The aim is to locate the strain along [0001] under uniaxial stress for which the Fermi velocity of AuSn (NiAs type) comes to 13.109 ×10⁵ m/s within 0.006 ×10⁵ m/s, using TASK in VASP 6.6.1. Before these calculations, all structures had been relaxed with r2SCAN. The choice is restricted to -1.5, -0.75, 0, +0.75 and +1.5 %, since those are the only settings at which runs can be made.

The search begins at 0 %, which gives 13.081 ×10⁵ m/s. That is lower than wanted. To find out in which direction to move, a second run was done at +1.5 %, with the result 12.989 ×10⁵ m/s. A straight line through the last two runs reaches the target at about -0.46 %. The nearest available setting is -0.75 %, which gives 13.106 ×10⁵ m/s. The result is within the tolerance, which ends the search after three runs.